Searching crystals that contain yttrium for a target minimum direct gap

This section searches 13 crystals that contain yttrium for one whose minimum direct gap is 3.8 eV, within 0.2 eV. Each candidate is calculated in turn with RPBE in SIESTA 5.4.2.

For each candidate, the mean nearest-neighbour distance is already known from earlier calculations and is given below.

| candidate | mean nearest-neighbour distance (Å) |
|---|---|
| YAlO3 (R-3c) | 1.990 |
| YSc2AlO6 (R3) | 2.030 |
| YAlO3 (cubic perovskite) | 2.023 |
| Y2O3 (R-3c) | 2.260 |
| Y2ScInN4 (P2/m) | 2.375 |
| NaYO2 (I4_1/amd) | 2.321 |
| YN (rock salt) | 2.470 |
| KYHf2O6 (Amm2) | 2.160 |
| Y2HfSiO7 (Cm) | 1.875 |
| Y2ScAlN4 (P2/m) | 2.280 |
| Ba2YNbO6 (Fm-3m) | 2.252 |
| YAlGaN3 (Imm2) | 2.120 |
| YGa3N4 (Pm) | 2.011 |

Since earlier results for crystals that contain yttrium show that those with a larger mean nearest-neighbour distance mostly have a smaller minimum direct gap, the mean nearest-neighbour distance of each candidate offered a guide to where its minimum direct gap would lie.

Y2O3 is calculated first. Its minimum direct gap is 4.7 eV. With the value too high, a candidate with a larger mean nearest-neighbour distance follows. NaYO2, whose mean nearest-neighbour distance is 2.321 Å, gives 4.2 eV. A straight line through the last two results puts the target at a mean nearest-neighbour distance of about 2.370 Å. Of the candidates left, Y2ScInN4 comes nearest (2.375 Å), and it gives 0.9 eV. For reference, the mean nearest-neighbour distance sought lies in the interval from 2.321 Å to 2.375 Å, as follows from the results so far and the rule used to choose candidates. The untried candidates all lie outside this interval. The search therefore closes without a match, and the closest computed value is 4.2 eV, for NaYO2.